## Ga5Sb2As3 (Cm): finding the biaxial strain in the (001) plane that gives a wanted mean nearest-neighbour distance

This entry tracks a search for the biaxial strain in the (001) plane that brings the mean nearest-neighbour distance of Ga5Sb2As3 (Cm) to 2.530 Å, within 0.001 Å, using PBE calculations in GPAW. Bear in mind that we can only look at -2.25, -1.5, -0.75 and 0 %, since those are the settings for which runs can be done here.

The search begins at 0 %, which gives 2.536 Å. The value so far is too high. Since stretching a crystal usually moves its atoms apart, the next setting to try is -1.5 %, which gives 2.522 Å. A straight line through the last two runs reaches the target at about -0.64 %. The nearest available setting is -0.75 %, which gives 2.530 Å. The search is finished: the result lies within the tolerance, reached in three runs.